Finding the biaxial strain in the (001) plane that gives FeNi (P4/mmm) a chosen maximum atomic spin moment

Our task is to find the biaxial strain in the (001) plane that brings the maximum atomic spin moment of FeNi (P4/mmm) to 2.51 μB, within 0.01 μB. Each trial is a calculation with PBEsol, run in VASP. Not every setting can be computed. The runs are limited to -2, -1, 0, +1 and +2 %.

Our first run is at 0 %. It yields 2.56 μB. We are above the target so far. To learn which way to go, we calculate at +1 % as well, which gives 2.59 μB.

Following the straight line through the last two runs leads to about -1.7 %. So the next run is at -2 %, which yields 2.44 μB. From the last two points, a straight line predicts the target at roughly -0.6 %. At -1 %, the nearest available setting, we get 2.51 μB. That value is near enough to the target, so we stop after four runs.